Among 8 crystals of space group Cmc2_1, the aim is to find a crystal with a band gap of 2.781 eV, within 0.100 eV. Each candidate is calculated in turn, using PBE in GPAW 26.7.0. The following table gives the mean nearest-neighbour distance of the candidates, taken from calculations made earlier.

```
candidate,mean nearest-neighbour distance (Å)
WP2,2.282
Ge3N2O3,1.890
Cs2Se3,2.887
Hf2N2O,1.997
ScIn2N3,2.129
Zr3N2O3,2.080
MgTi2O5,1.928
CdPb2As2,2.853
```

Earlier results for crystals of space group Cmc2_1 indicate that a larger mean nearest-neighbour distance mostly goes with a smaller band gap, and the workflow uses this to choose among the candidates. The first calculation, for Cs2Se3, yields 0.761 eV. This is too low, so the next candidate should have a smaller mean nearest-neighbour distance. The choice is WP2, whose mean nearest-neighbour distance is 2.282 Å, and it gives 0.000 eV. Against the rule of thumb, the result for WP2 lies further from the target than before, so the mean nearest-neighbour distance does not account for everything. The search proceeds. With the last result too low, MgTi2O5 is chosen next for its smaller mean nearest-neighbour distance of 1.928 Å. Its calculation gives 2.801 eV. This crystal is therefore the one the search was looking for, and the search ends after three runs.